Which of 11 films with (110) faces has an electron affinity of 1.533 eV, within 0.100 eV? To answer this, we calculated the electron affinity of the candidates one at a time, with PBE0@PBE in GPAW. We took the crystal structures as relaxed earlier with PBEsol.

The band gap of each candidate is known from earlier calculations and is listed in the table below.

```
candidate       crystal structure                     film  band gap (eV)
InN(110)                        –  11 Å, In at the surface          1.412
BaPbTe2(110)                    –  10 Å, Pb at the surface          1.947
CaSO4(110)                  F-43m                    6.0 Å          7.638
RbBr(110)               CsCl type                   11.5 Å          5.592
GaInP2(110)                Pmn2_1                   10.7 Å          2.403
HfSiO4(110)              I4_1/amd                   11.6 Å          7.159
Cd2As2SO6(110)                  –   11 Å, S at the surface          3.995
BaSrTe2(110)                    –  10 Å, Sr at the surface          3.121
MgCdTe2(110)                I-42d                    4.6 Å          3.826
K2SiF6(110)                 Fm-3m                    8.6 Å          9.655
K2PtCl6(110)                Fm-3m                   10.3 Å          3.977
```

The selection was guided by the trend seen earlier for films with (110) faces, in which a larger band gap mostly comes with a smaller electron affinity.

1. We began with K2PtCl6(110) and obtained an electron affinity of 4.463 eV.
2. That was higher than wanted, so the search continued with K2SiF6(110), which has a larger band gap at 9.655 eV. Its result was 0.903 eV.
3. As that fell short of the target, CaSO4(110) followed, a crystal with a smaller band gap (7.638 eV), and it gave 1.536 eV.

With this result the sought crystal had been found, and no further candidates were examined.